Objective: the share of Nb replaced by Ta at which Nb3AlCN3 (Pmm2) has a density of 10.331 g/cm³, to within 0.300 g/cm³. Method: MACE-MPA-0 as implemented in MACE. Calculations are available only at the following settings: 0, 33.3, 66.7 and 100 %.

Starting at 33.3 %, the calculation returns 8.707 g/cm³.

The result is below the target. A single run does not indicate the direction, so 66.7 % is tested next, giving 10.485 g/cm³.

This meets the target of 10.331 g/cm³ within tolerance, and the search stops.